### Which of the crystals of space group P2_1 reaches a target density

The target is a density of 11.69 g/cm³, with a tolerance of 0.30 g/cm³. We compute candidates from 9 crystals of space group P2_1 one after the other, using r2SCAN in the unnamed plane-wave code. The following table gives the known mean atomic mass of each candidate:

| candidate | mean atomic mass (u) |
|---|---|
| CsPH2O4 | 28.74 |
| ZrSiN2O | 32.66 |
| YNbO4 | 40.97 |
| Fe2SiGe | 53.10 |
| CoIrSiGe | 87.97 |
| Mg2SiSnN4 | 31.43 |
| Zr2TeSO2 | 62.35 |
| Al4AgAu2Pt | 100.60 |
| CoIrSi2 | 76.83 |

Earlier results for crystals of space group P2_1 show that those with a higher mean atomic mass mostly have a higher density. This guides the choice of the next candidate.

Candidate one is YNbO4, which yields 5.68 g/cm³.

The result lies below the target. We move to a higher mean atomic mass and choose CoIrSiGe (87.97 u), which yields 11.52 g/cm³.

This crystal matches the target of 11.69 g/cm³, and the search stops after two runs.